Which of 11 crystals of space group P2_1/m has a minimum direct gap of 1.54 eV, within 0.20 eV? The minimum direct gap is calculated with r2SCAN in the unnamed plane-wave code, one candidate at a time. Known values of the mean nearest-neighbour distance, from earlier calculations:

| candidate | mean nearest-neighbour distance (Å) |
|---|---|
| BeGa2O4 | 1.7312 |
| La2Si2O7 | 1.7582 |
| Sc2Si2O7 | 1.6909 |
| Y2Si2O7 | 1.7248 |
| SrAgBiSe3 | 2.8599 |
| TaVO5 | 1.7840 |
| In6Se7 | 2.7262 |
| BaTiO3 | 1.9765 |
| YGa2N3 | 1.9793 |
| Lu2Si2O7 | 1.7150 |
| PbSeO3 | 1.8587 |

Earlier results for crystals of space group P2_1/m show that those with a larger mean nearest-neighbour distance mostly have a smaller minimum direct gap. This guides the choice of candidate.

Lu2Si2O7 comes first. Its minimum direct gap is 5.83 eV.

The result exceeds the target, so a crystal with a larger mean nearest-neighbour distance follows. SrAgBiSe3, with 2.8599 Å, gives 1.21 eV.

The last two results, joined by a straight line, reach the target at a mean nearest-neighbour distance of about 2.7781 Å. Of those left, In6Se7 (2.7262 Å) is closest. It gives 0.18 eV.

The result of In6Se7 is further from the target, not closer. So more than the mean nearest-neighbour distance is at work. The search goes on. Since the value is too low, YGa2N3 is tried next for its smaller mean nearest-neighbour distance of 1.9793 Å. It gives 1.56 eV.

This is the crystal that was looked for, so the search ends.